Selecting from crystals of space group P3m1 that contain copper by c-axis phonon-limited resistivity at 300 K

Of 8 crystals of space group P3m1 that contain copper, the aim was to identify one with a c-axis phonon-limited resistivity at 300 K of 8.74 μΩ cm, to within 0.50 μΩ cm. The c-axis phonon-limited resistivity at 300 K was obtained with r2SCAN in the unnamed plane-wave code, candidate by candidate.

The table below lists the Drude plasma energy of the candidates, as obtained in earlier calculations.

| candidate | Drude plasma energy (eV) |
|---|---|
| Al3NiCuRu | 5.423 |
| Ga2Cu3Ag | 8.281 |
| AlNiCu | 6.052 |
| Cu3AgPt2 | 7.055 |
| Al2Cu3Ag | 7.356 |
| In2Cu2Au | 6.875 |
| In3NiCu | 5.688 |
| AlCuIr | 5.701 |

For crystals of space group P3m1 that contain copper, a higher Drude plasma energy had mostly coincided with a lower c-axis phonon-limited resistivity at 300 K in earlier results, so candidates were selected with this in mind. The first candidate was AlNiCu, whose c-axis phonon-limited resistivity at 300 K came out as 6.22 μΩ cm. To bring the value up, the search moved to a lower Drude plasma energy: In3NiCu, with 5.688 eV, gave 8.94 μΩ cm. This was the crystal that had been sought, and the search ended there.